Calculations with PBEsol, run in the unnamed code, are used to find the pressure at which Ni6Cu2PdSn3 (P-3m1) has a change in volume per atom of -0.8 % to within 0.1 %. No settings other than 1.5, 3, 4.5 and 6 GPa are available for calculation.

The search starts at 3 GPa, which gives -1.6 %. As the value is too low and the direction is not yet known, the next run is at 6 GPa. It yields -3.1 %. A linear estimate from the last two runs puts the target near 1.4 GPa. The closest setting available, 1.5 GPa, gives -0.8 %. That is close enough to -0.8 %, and the search finishes here.